The density of SrO (rock salt) as the strain along [001] under uniaxial stress is varied

Using VASP and PBEsol, we look for the strain along [001] under uniaxial stress at which the calculated density of SrO (rock salt) equals 5.05 g/cm³, allowing a deviation of 0.01 g/cm³. The set of possible settings is fixed: runs can be made at -2, -1, 0, +1 and +2 %, but not at any other value.

The first calculation, at 0 %, yields 5.09 g/cm³. Our current result is too high, and we know that stretching a crystal usually lowers its density. This tells us which side of the range to search, and the next run, with +2 %, gives 5.03 g/cm³. A straight line through the last two runs reaches the target at about +1.3 %. The nearest available setting is +1 %, and it gives 5.06 g/cm³. The result is within the accepted tolerance, so we can stop.